The target is a density of 10.94 g/cm³ for Ir3Ge7 (Im-3m), with a tolerance of 0.01 g/cm³. We vary the strain along [001] under uniaxial stress and compute each setting with r2SCAN in VASP. Runs are possible only at -1, -0.5, 0, +0.5 and +1 %, and the search therefore stays within this set.

Starting at 0 %, we find 10.91 g/cm³. The current value is too low. Since stretching a crystal usually lowers its density, the search moves to -1 %, which gives 10.97 g/cm³.

Drawing a straight line through the last two results, we expect the target at about -0.50 %. The run at -0.5 %, the nearest setting, yields 10.94 g/cm³. That meets the tolerance, so no further run is needed.

The following table records each run in the sequence in which it takes place.

```
strain (%)  density (g/cm³)
0                     10.91
-1                    10.97
-0.5                  10.94
```